The aim here is to find the biaxial strain in the (0001) plane at which the density of WMoSe2S2 (P-6m2) reaches 7.052 g/cm³, within 0.020 g/cm³. This is done with calculations using rev-vdW-DF2 in CP2K 2026.2. No settings other than 0, +1.2, +2.4 and +3.6 % can be used in the calculations.

The search starts at +2.4 %, where the result is 6.920 g/cm³.

At this stage the value is too low. Since stretching a crystal usually lowers its density, the search moved to 0 %, and the calculation there gave 7.184 g/cm³.

A linear estimate from the last two runs gives about +1.2 %. The next run is therefore made at +1.2 %, the nearest available setting, and gives 7.050 g/cm³.

This result is close enough to the target of 7.052 g/cm³, and the search stops after three runs.

To make the steps easier to follow, every run described above is listed in the table below in the order it was made.

```
strain (%)  density (g/cm³)
2.4                   6.920
0                     7.184
1.2                   7.050
```